## Finding the biaxial strain in the (001) plane that gives B2AsN (P-4m2) a chosen maximum zone-centre phonon frequency without LO shift

The task is to find the biaxial strain in the (001) plane at which B2AsN (P-4m2) has a maximum zone-centre phonon frequency without LO shift of 847.33 cm⁻¹, within 0.90 cm⁻¹, using LDA in VASP. Calculations are available only at 0, +0.5, +1 and +1.5 %.

At 0 %, the first run gives 849.71 cm⁻¹.
At the first setting, which lies at one end of those available, the value is too high. It follows that the next candidate is +0.5 %. This run gives 845.06 cm⁻¹.
No setting meets the target of 847.33 cm⁻¹. It lies between the results for 0 % and +0.5 %, and the closer of these is +0.5 % with 845.06 cm⁻¹. Linear interpolation places the target near +0.26 %.